Screening of crystals of space group I-4 that contain tellurium by band gap

The aim is to find, among 12 crystals of space group I-4 that contain tellurium, one with a band gap of 2.2 eV within 0.1 eV. Candidates are calculated one after the other with r2SCAN in GPAW. Values of the formation energy for all candidates were available from earlier calculations and are collected below.

```
candidate   formation energy (eV/atom)
TiAlAgTe4                       -0.479
Hg5Te4Se                        -0.236
Mg4HgTe5                        -0.887
AlTlCdTe4                       -0.433
ZnAg2GeTe4                      -0.227
ScAlCdTe4                       -0.772
CdCu2GeTe4                      -0.225
Li2AlInTe4                      -0.819
AlGaAg2Te4                      -0.395
ZnGa2Te4                        -0.481
CaCu2GeTe4                      -0.422
ZnIn2Te4                        -0.507
```

Earlier results for crystals of space group I-4 that contain tellurium show that those with a higher formation energy mostly have a smaller band gap. This trend guides the choice of candidates.

We start with ZnGa2Te4, which gives 1.5 eV. The result falls short of the target. The next candidate therefore has a lower formation energy: ScAlCdTe4 (-0.772 eV/atom), which gives 1.5 eV. This lies below the target. With its lower formation energy of -0.887 eV/atom, Mg4HgTe5 is calculated next and gives 2.2 eV. With a result inside the tolerance, this is the crystal sought, found after three runs.